To find the biaxial strain in the (110) plane at which NaAuF4 (I4/mcm) attains a mean nearest-neighbour distance of 2.053 Å, within 0.001 Å, we performed a series of PET-OMat-S calculations with UPET. Since runs are possible only at -1, 0, +1 and +2 %, the answer is restricted to these values.

At -1 %, the initial run gives 2.045 Å. It is known that stretching a crystal usually moves its atoms apart. As the current result was too low, this pointed to +1 % as the next setting, and the run there gave 2.053 Å. The result is thus within the tolerance, and the search concluded after two runs in total.